## Finding a match in mean nearest-neighbour distance among crystals that contain zinc

Here's a search through 9 crystals that contain zinc for a mean nearest-neighbour distance of 1.901 Å (tolerance 0.020 Å). Each mean nearest-neighbour distance is a PBEsol+D3(BJ) calculation in SIESTA 5.4.2, done one candidate at a time. Here are the candidates with their known mean atomic mass:

| candidate | structure | mean atomic mass (u) |
|---|---|---|
| Zn2TeS | P6_3mc | 72.6 |
| ZnSnO3 | R-3 | 46.4 |
| MgZnO2 | Pmn2_1 | 30.4 |
| Zn7Se3S4 | R3m | 58.8 |
| ZnHgSe2 | R3m | 106.0 |
| Zn2Al3InO8 | Cm | 32.5 |
| ZnGeO3 | R-3 | 37.2 |
| ZnSiO3 | R-3 | 28.3 |
| Zn4TeSeS2 | P-42m | 66.5 |

The earlier results for crystals that contain zinc point to a trend: a higher mean atomic mass mostly goes along with a larger mean nearest-neighbour distance. That's what guides the choice here. First up: Zn7Se3S4, with a mean nearest-neighbour distance of 2.324 Å. Since the result is above the target, I picked a crystal with a lower mean atomic mass, ZnSiO3 with 28.3 u, and got 1.816 Å. Going by a straight line through the last two results, the target sits at roughly 33.4 u in mean atomic mass. Next is Zn2Al3InO8 (32.5 u), the closest match left, at 1.906 Å. This crystal fits 1.901 Å, which means the search is over after three runs.